There are 12 crystals of two elements to choose from. We look for one with a Fermi velocity of 4.8 ×10⁵ m/s, within 0.3 ×10⁵ m/s. The Fermi velocity is calculated with PBE in Quantum ESPRESSO, one candidate at a time.

We start from known values. The table shows the volume per atom of each candidate, taken from earlier calculations.

| candidate | structure | volume per atom (Å³) |
|---|---|---|
| AlCo3 | P-3m1 | 11.66 |
| InTe | rock salt | 30.89 |
| Al3Cu | R-3m | 15.14 |
| AlTl3 | P-6m2 | 28.32 |
| GaP | NiAs type | 17.34 |
| NiSe | NiAs type | 15.45 |
| Al2Co | CdI2 type | 13.67 |
| Ni3Au | Fm-3m | 12.76 |
| Ni3Au | Cu3Au type | 12.65 |
| LiAg | I4_1/amd | 16.93 |
| CrSi | CsCl type | 12.02 |
| MoP | WC type | 14.54 |

Among crystals of two elements, a larger volume per atom mostly goes with a higher Fermi velocity. This is known from earlier results. It guides the choice of candidates.

1. Ni3Au (Fm-3m) is calculated first. Its Fermi velocity is 2.1 ×10⁵ m/s.
2. The last result is too low. We therefore try GaP, whose volume per atom of 17.34 Å³ is larger. This gives 7.3 ×10⁵ m/s.
3. The last two results give a linear estimate. The target should lie at a volume per atom of about 15.14 Å³. Among those left, Al3Cu is closest at 15.14 Å³. It yields 10.2 ×10⁵ m/s.
4. The value for Al3Cu is further from the target than before. The volume per atom alone does not decide the outcome. We keep searching. We are above the target. Next is Al2Co, with a smaller volume per atom of 13.67 Å³. Its result is 4.8 ×10⁵ m/s.

This crystal meets the tolerance. The search ends after four runs.